The target was an elastic constant C11 of 110.48 GPa, within 20.00 GPa, among 8 crystals of space group P-3m1. Calculations used PET-OMAD-S in UPET, one candidate at a time. Each candidate's mean nearest-neighbour distance, as obtained in earlier calculations, is given in the following table.

```
candidate  mean nearest-neighbour distance (Å)
CuAuSb2                                  2.689
ZrTiMo4N6                                2.151
AlIn2N3                                  2.200
YSc2N3                                   2.285
Zr2RuN3                                  2.198
GeSn2S3                                  2.780
Bi2SO2                                   2.447
ZnSn2Se3                                 2.817
```

Earlier data on crystals of space group P-3m1 linked a larger mean nearest-neighbour distance with a lower elastic constant C11 in most cases. This relation, limited to crystals of space group P-3m1, directed the search.

1. The search began with ZrTiMo4N6, which gave 506.22 GPa.
2. The result lay above the target. The next candidate, GeSn2S3, had a larger mean nearest-neighbour distance (2.780 Å) and gave 98.95 GPa.

The match was found here, after two runs.